### Finding the share of Sn replaced by Si that gives MgSnN2 (P3m1) the wanted density

We want to find the share of Sn replaced by Si at which MgSnN2 (P3m1) has a density of 3.845 g/cm³, within 0.100 g/cm³. The runs are done with PBE in GPAW. Keep in mind that calculations are available only at 0, 33.3, 66.7 and 100 %, so the answer has to be one of these settings.

A first run at 100 % gives 2.998 g/cm³. A value that is too low at an extreme setting leaves only one direction open. Accordingly, 33.3 % was examined next, and it gave 4.451 g/cm³. Fitting a straight line to the last two results suggests 61 %. Rounding to the nearest available setting, we run 66.7 % and get 3.821 g/cm³. This meets the target of 3.845 g/cm³ within the tolerance, so no further runs are needed.